# Crystals of space group I2_12_12_1 with a prescribed lattice parameter a

Problem: which of 10 crystals of space group I2_12_12_1 has a lattice parameter a of 6.071 Å, within 0.040 Å? The lattice parameter a is calculated with PET-OMat-S in UPET 0.3.1, one candidate at a time.

The following table lists the mean atomic mass of the candidates, which is known beforehand.

\begin{tabular}{lr}
\hline
candidate & mean atomic mass (u) \\
\hline
SiGe2Sn & 73.0 \\
SiGeSn2 & 84.5 \\
MgSnSbP & 73.9 \\
MgSnBiP & 95.7 \\
SiSn & 73.4 \\
In4As3P & 89.4 \\
Si2GeC & 35.2 \\
MgSnAsP & 62.2 \\
AlBPN & 20.7 \\
Sr2Au3PdGe4 & 116.3 \\
\hline
\end{tabular}

In earlier results for crystals of space group I2_12_12_1, the mean atomic mass and the lattice parameter a mostly rise together: a higher mean atomic mass, a larger lattice parameter a. This trend guides the search among the candidates.

The first candidate is Si2GeC. Its lattice parameter a comes out at 5.011 Å.

Too low, so a higher mean atomic mass is chosen: MgSnSbP, at 73.9 u. Result: 6.127 Å.

The linear estimate from the last two results is a mean atomic mass of about 72.0 u. The closest remaining candidate is SiGe2Sn, at 73.0 u, which gives 5.917 Å.

To raise the result, SiSn is taken next, with a higher mean atomic mass of 73.4 u. It gives 6.058 Å.

The tolerance is met, and the search ends with this crystal.